This section determines the biaxial strain in the (001) plane required for Nb3AsP2 (Cm) to reach a mean nearest-neighbour distance of 2.529 Å within 0.002 Å. All runs were performed in VASP 6.6.1 at the PBEsol level. Runs can be carried out at 0, +1.5, +3 and +4.5 % and at no other settings.

The first setting tested was +1.5 %, giving 2.539 Å. It is known that stretching a crystal usually moves its atoms apart. Because the current value is too high, 0 % was chosen next, and it yielded 2.528 Å.

The target of 2.529 Å is thereby met within the tolerance, and the search was stopped. An exact value of 2.529 Å would be expected at approximately +0.14 %, by interpolation between the runs.